This search goes through 12 crystals of space group Cm that contain antimony until one reaches a mean nearest-neighbour distance of 2.6931 Å within 0.0100 Å. Calculations use PBE+D3(BJ) in CP2K, one candidate at a time. The table below lists the known mean atomic mass for every candidate.

| candidate | mean atomic mass (u) |
|---|---|
| InBi2SbS6 | 84.69 |
| Al5SbAs3P | 51.24 |
| Bi3Sb5 | 154.47 |
| Ga5SbAs3P | 72.61 |
| AlGa2InSb4 | 96.04 |
| In5SbAs3P | 95.16 |
| Al4Sb2AsP | 57.17 |
| GaAlSb2 | 85.06 |
| AlGa4In3Sb8 | 101.53 |
| Al3In2SbAs4 | 73.20 |
| BiSbS3 | 85.38 |
| Al3Ga3SbAs5 | 65.54 |

Among crystals of space group Cm that contain antimony, a higher mean atomic mass has mostly gone with a larger mean nearest-neighbour distance in earlier results. The search uses this to pick candidates. The first candidate is InBi2SbS6, with a mean nearest-neighbour distance of 2.5864 Å. Below the target, so the search turns to a higher mean atomic mass. AlGa4In3Sb8, at 101.53 u, yields 2.6998 Å. This crystal matches the target of 2.6931 Å, and the search ends after two runs.